Exercise: tuning the in-plane stress of MoSiGe (I4mm) through the biaxial strain in the (110) plane

The in-plane stress of MoSiGe (I4mm) depends on the biaxial strain in the (110) plane. We look for the biaxial strain in the (110) plane at which it equals -6.66 GPa, within 1.00 GPa. All runs use PBEsol in VASP. The calculations are limited to the settings -2.4, -1.2, +1.2 and +2.4 %.

A first calculation at +1.2 % yields 5.51 GPa.

We have a value that is too high. It is known that more stretching needs more tensile stress. That points the search toward -2.4 %. With -2.4 % we obtain -13.86 GPa.

From the last two points, a straight line predicts the target at roughly -1.1 %. We choose -1.2 %, which is closest. The result is -6.44 GPa.

The value matches the target within the tolerance. The search is complete after three runs.

All runs from this exercise are collected in the following table. The order is the order of calculation.

| strain (%) | in-plane stress (GPa) |
|---|---|
| 1.2 | 5.51 |
| -2.4 | -13.86 |
| -1.2 | -6.44 |